**Targeting a given formation energy within crystals that contain beryllium**

The search covers 13 crystals that contain beryllium, with the aim of finding a formation energy of -1.150 eV/atom (tolerance 0.100 eV/atom). Candidates were calculated one after another with SevenNet-l3i5+D3(BJ) in SevenNet. The candidates and their known values of mean atomic mass are given in the table below.

```
candidate    structure  mean atomic mass (u)
Be3Cd3Se5S        P3m1                 65.93
ScBe2N2Cl        P-6m2                 21.07
YBe2N2Cl         P-6m2                 28.40
Be2InN2Cl        P-6m2                 32.72
LiBeN           P2_1/c                  9.99
LiBeP           P4/nmm                 15.64
BeCd3Te2Se2       P3m1                 94.92
BeF2            P3_121                 15.67
KBe2BO3F2          R32                 17.10
ZnBe2F6           C222                 21.93
Zn2BeF6           C222                 28.20
KBe2BO3F2         R-3c                 17.10
BeF2            P6_222                 15.67
```

Earlier results for crystals that contain beryllium show that those with a higher mean atomic mass mostly have a higher formation energy. This trend guided the choice of candidates. The search starts with KBe2BO3F2 (R32), which gives -2.881 eV/atom. The result is too low. The next candidate, Be3Cd3Se5S, has a higher mean atomic mass (65.93 u) and gives -0.594 eV/atom. The result is too high. The next candidate, Be2InN2Cl, has a lower mean atomic mass (32.72 u) and gives -0.501 eV/atom. The result for Be2InN2Cl moved away from the target, contrary to the rule of thumb, so the mean atomic mass alone does not determine the outcome. The search was continued. Since the value exceeds the target, ScBe2N2Cl was taken next because of its lower mean atomic mass of 21.07 u. The result is -1.263 eV/atom. A straight line through the last two points reaches the target at a mean atomic mass of about 22.80 u. Among the candidates not yet calculated, ZnBe2F6 (21.93 u) is closest and yields -2.898 eV/atom. Against the rule of thumb, ZnBe2F6 lies further from the target. Other factors than the mean atomic mass evidently matter. The search continues. Since the value falls short of the target, YBe2N2Cl was taken next because of its higher mean atomic mass of 28.40 u. The result is -1.092 eV/atom. This crystal is the one sought, and the search ends after six runs.